SevenNet-l3i5+D3(BJ) calculations in SevenNet are run one candidate at a time to find which of 15 crystals of four elements has a bulk modulus of 121.00 GPa, within 7.00 GPa.

From earlier calculations, the formation energy is known for every candidate:

\begin{tabular}{lr}
\hline
candidate & formation energy (eV/atom) \\
\hline
MgZnGe2O6 (Pmc2\_1) & -1.8477 \\
AlGaIn2O6 (Cm) & -1.9693 \\
Cs2PbI3Cl3 (R3m) & -1.3282 \\
MgSn2PbO4 (I4mm) & -1.5255 \\
Ba3SrSn4O8 (P1) & -2.0952 \\
ZnHgTeSe (R3m) & -0.3138 \\
Ba2SrZr3O9 (P4/mmm) & -3.3040 \\
Na6AgAuO2 (Fm-3m) & -0.7743 \\
Sc2AlInO6 (P-6m2) & -2.8786 \\
ZnCdC2O6 (R32) & -1.4197 \\
MgZnSi2O6 (Pmc2\_1) & -2.4144 \\
InBPN (R3m) & -0.2509 \\
ZrHfSe3S (Pm) & -1.4096 \\
Li2YBiS4 (C2/m) & -1.4339 \\
HfTiPb2O6 (P4mm) & -2.4997 \\
\hline
\end{tabular}

For crystals of four elements, earlier results indicate that the bulk modulus is mostly lower where the formation energy is higher, which informs the choice of candidate.

Cs2PbI3Cl3 is the first candidate. Its bulk modulus is 12.71 GPa. Too low. Next comes HfTiPb2O6, whose formation energy is lower at −2.4997 eV/atom, and it gives 125.15 GPa. This is within the tolerance of the target, so this crystal is the one sought.